### Selecting, from crystals of space group F-43m, a crystal of given mean nearest-neighbour distance

Which of 11 crystals of space group F-43m has a mean nearest-neighbour distance of 1.945 Å, within a tolerance of 0.020 Å? To answer this, the mean nearest-neighbour distance of individual candidates is calculated in turn with MACE-MPA-0 in MACE. The table below gives the mean atomic mass of the candidates, known before the search begins.

```
candidate	mean atomic mass (u)
GaFe2Pt	94.1
AlNiCu2	53.2
Mg4ZrSnO8	31.1
MgZnIn4O8	48.4
MnAgPtPb	141.3
Li2GaPd	47.5
ScTaIr6B	154.4
RbSrLaWO6	59.2
AlNiCuPt	86.1
MgZnAl4O8	23.3
Sc4ZnCdO8	34.7
```

Among crystals of space group F-43m, a higher mean atomic mass has generally been found to accompany a larger mean nearest-neighbour distance in earlier results. The selection of candidates is guided accordingly.

1. The calculation for ScTaIr6B, taken first, gives 2.243 Å.
2. To lower the result, a candidate with a lower mean atomic mass is selected, namely GaFe2Pt (94.1 u). It yields 2.603 Å.
3. With GaFe2Pt, the result diverged from the target in spite of the rule of thumb, which suggests that more than the mean atomic mass is involved. Since the result exceeds the target, the next candidate is chosen with a lower mean atomic mass. This is MgZnAl4O8, with a mean atomic mass of 23.3 u, and its calculation yields 1.938 Å.

As this value is within the tolerance of the target, the search is concluded, and this crystal is the one sought.